LaTaO4 (Cmc2_1): band gap controlled by biaxial strain in the (001) plane

Which biaxial strain in the (001) plane gives LaTaO4 (Cmc2_1) a band gap of 3.98 eV, to within 0.02 eV? r2SCAN runs in VASP 6.6.1 settle this. The crystal structures were relaxed beforehand with PBE. The accessible settings are limited to -3.6, -2.4, -1.2 and 0 %.

Starting at 0 %, the result is 3.86 eV. With the first run at the edge of the range already too low, the remaining candidates all lie on one side. The next is −2.4 %, with 4.13 eV. A linear estimate from the last two runs gives about −1.1 %. The next run uses the nearest setting, −1.2 %, and gives 3.98 eV. The target 3.98 eV is met within the tolerance, and the search ends.